**MnCdO2 (R-3m): pressure required for a given mean nearest-neighbour distance**

This report covers a search for the pressure that gives MnCdO2 (R-3m) a mean nearest-neighbour distance of 2.21 Å within 0.01 Å, based on SevenNet-l3i5 calculations in SevenNet. Runs can only be made at the following settings: 0, 5, 10 and 15 GPa.

At 0 GPa, the first calculation yields 2.29 Å. The result so far is too high, and pressure usually brings the atoms closer together. On that basis the search continues with 5 GPa, which returns 2.26 Å. By a linear estimate the target lies at about 13.3 GPa. The nearest setting, 15 GPa, is run next and gives 2.21 Å. The search ends here, since the result is close enough to the target. Total: three runs.